### Identification of a crystal with a given band gap among crystals that contain lithium

The aim was to identify, among 11 crystals that contain lithium, a crystal whose band gap equals 0.97 eV to within 0.20 eV. Calculations at the PBE level were run with GPAW for one candidate at a time. Structural relaxation had been performed with PBEsol before the calculations reported here. Known values of the mean atomic mass for the candidates are listed as follows.

```
candidate       structure  mean atomic mass (u)
Li2VSe2             P-4m2                 44.55
Li4YNbN4             P2/m                 26.56
Li2GeN2            I4/mmm                 22.90
Li2AuAsO4           P-42m                 43.72
Li2Al2P2IBr          P3m1                 42.07
Cs4Li2GaInCl12     I4/mmm                 57.77
Li2BrCl              P3m1                 32.31
Li2TaNbO6              C2                 38.37
LiBeCuIr            F-43m                 67.93
LiGeBO4               I-4                 22.05
Li3Au3AsP            P3m1                 89.70
```

Earlier results for crystals that contain lithium show that those with a higher mean atomic mass mostly have a smaller band gap. This is used to guide the choice of candidates.

1. A first calculation for LiGeBO4 gave 4.77 eV.
2. Since the last result was too high, a candidate with a higher mean atomic mass was taken. For Cs4Li2GaInCl12 (57.77 u), 0.93 eV was obtained.

The target of 0.97 eV is thus met within the tolerance, and the search is concluded after two runs.